Target effective hole mass: a search through crystals of space group Pmma

Target: an effective hole mass of 1.77 mₑ, within 0.02 mₑ. Candidates: 10 crystals of space group Pmma. Each is calculated in turn with PBEsol in VASP 6.6.1. Known values of the band gap from earlier calculations are listed for all candidates.

```
candidate  band gap (eV)
LaHfNO2              1.3
YZrNO2               0.9
LaTiNO2              0.7
Sr2SiGeO6            1.0
LuZrNO2              0.9
ScInN2               1.0
NaLaZr2O6            3.6
KNaLi2Te2            2.0
LuHfNO2              1.0
YHfNO2               0.9
```

Earlier results cover crystals of space group Pmma. Within this group, the effective hole mass is mostly larger when the band gap is larger. This trend guides the next choice.

The search starts with LaHfNO2. The calculated effective hole mass is 0.58 mₑ.

The value lies below the target. So the next candidate should have a larger band gap. NaLaZr2O6 is chosen, at 3.6 eV. Its result is 1.77 mₑ.

This is the crystal looked for. The search concludes.